The target is a maximum zone-centre phonon frequency without LO shift of 218.12 cm⁻¹, within 20.00 cm⁻¹, and the candidates are 9 crystals of four elements. Calculations with SevenNet-l3i5 in SevenNet are run for one candidate after another. The following table gives the mean nearest-neighbour distance of the candidates, as obtained in earlier calculations.

| candidate | structure | mean nearest-neighbour distance (Å) |
|---|---|---|
| ZnSnTeSe | P3m1 | 2.69 |
| NaSc2NbO6 | P4mm | 2.02 |
| Li4SnS3O | Cmc2_1 | 2.16 |
| NiIr3Si3Ge | Pm | 2.41 |
| SrAl2PbO6 | R32 | 2.01 |
| ZnCd2CuO4 | P3m1 | 2.05 |
| LaNbPb2O6 | Fm-3m | 2.26 |
| CrFeCu2Sb2 | P4mm | 2.67 |
| Cd5HgSe3S3 | P3m1 | 2.61 |

Previous results for crystals of four elements point to a common trend, in which candidates with a larger mean nearest-neighbour distance mostly have a lower maximum zone-centre phonon frequency without LO shift. This trend is used to pick the next candidate.

The search begins with NiIr3Si3Ge, which gives 391.86 cm⁻¹.

Since the value is too high, a candidate with a larger mean nearest-neighbour distance is chosen next. This is Cd5HgSe3S3, whose mean nearest-neighbour distance is 2.61 Å, and its result is 258.23 cm⁻¹.

The last two results, joined by a straight line, meet the target at a mean nearest-neighbour distance of about 2.67 Å. Of the remaining crystals, CrFeCu2Sb2 (2.67 Å) is closest. It gives 218.23 cm⁻¹.

With this result inside the tolerance, the crystal is identified, and the workflow stops after three runs.